# Searching films that contain phosphorus for a given ionisation energy

The aim is a crystal with an ionisation energy of 5.32 eV, within 0.04 eV, chosen from 13 films that contain phosphorus. Candidates are calculated one by one with PBE in ABINIT 10.8.3. For each candidate the band gap is already available from earlier calculations. I list them here.

```
candidate        crystal structure    film  band gap (eV)
InP(110)               zinc blende  10.5 Å           1.05
Al2Ga3P5(11-20)                R3m   5.8 Å           0.53
AlB2AsP2(11-20)               P3m1   7.0 Å           0.77
LiPN2(110)                   I-42d   4.8 Å           2.86
AlGa2P2N(010)                   Cm   7.3 Å           1.74
GaP(110)               zinc blende  11.7 Å           1.21
AlGaPN(11-20)                  R3m   5.3 Å           0.68
BP(110)                zinc blende  16.1 Å           0.39
In3SbP2(010)                  Imm2  13.1 Å           0.39
Al5As2P3(11-20)                R3m   4.0 Å           2.15
K3P(0001)                 P6_3/mmc   5.1 Å           0.25
Al5AsP4(11-20)                 R3m   7.8 Å           1.34
InBP2(11-20)                   R3m   7.4 Å           0.59
```

Within films that contain phosphorus, earlier results point to a trend: the band gap and the ionisation energy mostly increase together. I choose the next candidate with this in mind. To begin, I calculate InP(110) and obtain an ionisation energy of 5.19 eV. Since the value lies below the target, I choose a crystal with a larger band gap. This is GaP(110) (1.21 eV), which gives 5.33 eV. That is within the tolerance, so this is the crystal I was looking for.